Screening crystals that contain magnesium for a target transverse speed of sound

Using r2SCAN in the unnamed code, we calculate the transverse speed of sound of 12 crystals that contain magnesium one by one until one reaches 1.54 km/s within 0.10 km/s.

Each candidate already has a calculated mean nearest-neighbour distance, shown in the table.

| candidate | structure | mean nearest-neighbour distance (Å) |
|---|---|---|
| MgZnSi2Sb2As2 | C2 | 2.48 |
| MgZnCdO3 | P3m1 | 1.99 |
| MgHgTe2 | R3m | 2.81 |
| MgSiN2 | I-42d | 1.84 |
| Mg2SiGeO6 | R3 | 1.85 |
| Mg6Se5S | R3 | 2.52 |
| Mg2SnS3 | Immm | 2.62 |
| MgZnCdTe3 | P3m1 | 2.73 |
| CsMgBi | P4/nmm | 3.31 |
| MgGaInSe4 | R3m | 2.52 |
| Mg2ZnO3 | P2_1/m | 2.10 |
| MgCdS2 | P-4m2 | 2.48 |

The choice follows a trend in earlier results for crystals that contain magnesium: a larger mean nearest-neighbour distance usually comes with a lower transverse speed of sound.

1. For MgZnSi2Sb2As2, the first candidate, we obtain a transverse speed of sound of 2.71 km/s.
2. The result exceeds the target. We therefore pick MgHgTe2, whose mean nearest-neighbour distance is larger at 2.81 Å, and obtain 1.53 km/s.

With this result the search finds its crystal and stops after two runs.